Search among crystals that contain magnesium for a chosen minimum direct gap

Among 12 crystals that contain magnesium, which has a minimum direct gap of 0.993 eV, within 0.100 eV? To find out, we calculated the minimum direct gap of one candidate at a time with PBE in VASP. The table below gives the formation energy for each candidate, as obtained in earlier calculations.

```
candidate	structure	formation energy (eV/atom)
Mg3Se2S	P3m1	-1.30
Mg4ZnO5	Immm	-2.45
Mg4HfSnO8	P2/m	-2.63
Ba2MgBr6	P-3m1	-1.94
MgHgS2	Cm	-0.76
Mg2Cd3S5	R3m	-0.94
MgZn2SeS2	I-4m2	-0.96
Mg2Zn4SeS5	P3m1	-0.96
Ca2Mg4Bi3P	Cm	-0.62
MgO	zinc blende	-2.63
Mg2Zn3S5	R3m	-1.04
Ba4MgZnAs4	I222	-0.99
```

For crystals that contain magnesium, earlier results indicate that the minimum direct gap is mostly smaller where the formation energy is higher. The choice of candidates follows this trend. The search begins with MgZn2SeS2. Its minimum direct gap is 1.911 eV. The value lies above the target. A crystal with a higher formation energy is therefore next: Ca2Mg4Bi3P, whose formation energy is -0.62 eV/atom. It gives 0.461 eV. Fitting a straight line to the last two results gives a formation energy of about -0.74 eV/atom for the target. The next candidate is MgHgS2 (-0.76 eV/atom), the nearest one remaining, which gives 0.947 eV. The search is complete: this is the crystal being looked for.